At which thickness of a film with (110) faces does the electron affinity of ZnS (zinc blende) reach 3.318 eV, within 0.020 eV? We answer this with calculations using PBE in VASP. We can only run the calculations at the following settings: 3.8, 5.8, 7.7 and 9.6 Å. Values in between are not available.

The calculation at 7.7 Å comes first and gives 3.669 eV.

Too high. To see which way the value moves, we need a second run, this time at 5.8 Å. It gives 3.602 eV.

Good direction, but not enough. We try 3.8 Å, further on, which gives 3.306 eV.

That is close enough to the target of 3.318 eV, so the search stops here after three runs.